At which strain along [001] under uniaxial stress does the volume per atom of NbWMo5 (Fmm2) reach 15.540 Å³, within 0.009 Å³? Calculations with PBEsol in Quantum ESPRESSO 7.5 answer this. Runs are available only at -1.6, -0.8, 0, +0.8 and +1.6 %.

The run at 0 % comes first and gives 15.625 Å³.

So far the value was too high. The next setting, -1.6 %, lies on the side indicated by the fact that stretching a crystal usually gives it more volume. Its result was 15.541 Å³. This meets the target of 15.540 Å³ within the tolerance, and the search stops after two runs.